We screened 12 crystals of space group Cm for a minimum optical phonon frequency of 51.37 cm⁻¹, within 4.00 cm⁻¹, by calculating one candidate at a time with PET-OMat-S in UPET. The following table lists the candidates together with their bulk modulus, taken from earlier calculations.

```
candidate    bulk modulus (GPa)
TaMo5N6                   350.7
Al4BiSb3                   44.8
AlB3AsN3                  144.2
Ni3Sn2Bi2                  84.9
Cd5HgTe5S                  36.3
Si5GeC4                   157.0
HfTiSi3Ge                 121.6
Al2In4As3P3                59.5
Zn4Al5Au                   68.5
Si7GeSn4                   57.5
AlGaInP3                   72.0
MgNbVO6                    91.4
```

For crystals of space group Cm, earlier results indicated that the minimum optical phonon frequency was mostly higher when the bulk modulus was higher. The choice of candidates followed this trend. For Al4BiSb3, calculated first, the minimum optical phonon frequency came out as 37.51 cm⁻¹. To raise the result, we selected AlGaInP3, whose bulk modulus of 72.0 GPa was higher, and obtained 78.00 cm⁻¹. A straight line through the last two results placed the target at a bulk modulus of about 54.1 GPa. Of the remaining candidates, Si7GeSn4 came closest, with 57.5 GPa, and gave 34.86 cm⁻¹. This result was too low, so a crystal with a higher bulk modulus was taken next: Zn4Al5Au, with 68.5 GPa, gave 50.48 cm⁻¹. This crystal was therefore identified as the one sought, and the search ended after four runs.